Here we search 9 crystals of two elements for a transverse speed of sound of 4.49 km/s. The tolerance is 0.10 km/s. We calculate one candidate after the other with PBE in CP2K.

We already know the volume per atom of each candidate from earlier calculations:

| candidate | structure | volume per atom (Å³) |
|---|---|---|
| WN | WC type | 10.238 |
| MgAu | CsCl type | 18.240 |
| ScSb | rock salt | 25.601 |
| VC | rock salt | 8.967 |
| WC | WC type | 10.441 |
| ZnO | rock salt | 10.258 |
| YIn3 | Cu3Au type | 25.282 |
| InAs | wurtzite | 29.837 |
| NbMo | CsCl type | 16.952 |

Earlier results give us a rule of thumb for crystals of two elements. When the volume per atom is larger, the transverse speed of sound is mostly lower. This guides which candidate we try.

The first candidate is YIn3. Its transverse speed of sound comes out as 1.85 km/s. Too low. The next candidate should have a smaller volume per atom. We choose ZnO, whose volume per atom is 10.258 Å³, and get 3.01 km/s. We are below the target. So we look for a smaller volume per atom. VC, at 8.967 Å³, gives 6.09 km/s. Draw a straight line through the last two results. It reaches the target near a volume per atom of 9.638 Å³. The closest remaining candidate is WN (10.238 Å³), and it gives 3.22 km/s. After four runs, the search stops here without a match. The results so far, read together with the rule that guided the search, put the wanted volume per atom between 8.967 Å³ and 10.238 Å³. None of the untried candidates falls in that range. The closest result was for WN, at 3.22 km/s.